A screen of crystals of space group R3m that contain sulfur by band gap

The target is a band gap of 0.395 eV, within 0.050 eV. There are 9 crystals of space group R3m that contain sulfur to choose from. Candidates are calculated one by one, using LDA in SIESTA.

Each candidate's formation energy comes from an earlier calculation. The table gathers these values.

| candidate | formation energy (eV/atom) |
|---|---|
| Zn2SnPb2S5 | −0.5946 |
| Mg5Se2S3 | −1.4194 |
| MgSnSeS | −0.9900 |
| GeBiSbS4 | −0.4442 |
| CdZnS2 | −0.7642 |
| Ga4TeSe2S | −0.5136 |
| Cd2SnPb2S5 | −0.6492 |
| InBi2SbS6 | −0.5066 |
| Mg5TeSe2S2 | −1.2582 |

Earlier results cover crystals of space group R3m that contain sulfur. In them, the band gap is mostly smaller where the formation energy is higher. This helps decide which candidate to try. Start with MgSnSeS. The calculation gives 0.452 eV. Too high. The next candidate needs a higher formation energy. That is CdZnS2, at −0.7642 eV/atom. Its result is 1.440 eV. Against the rule of thumb, CdZnS2 moved the result away from the target. The formation energy is not the only factor. The search continues. A higher formation energy is called for, as the last value was too high. For GeBiSbS4, with a formation energy of −0.4442 eV/atom, the calculation gives 0.152 eV. Use a straight line through the two latest results. It suggests a formation energy of about −0.5046 eV/atom. The nearest candidate left is InBi2SbS6, at −0.5066 eV/atom. It gives 0.404 eV. The search ends here. This crystal is the one sought.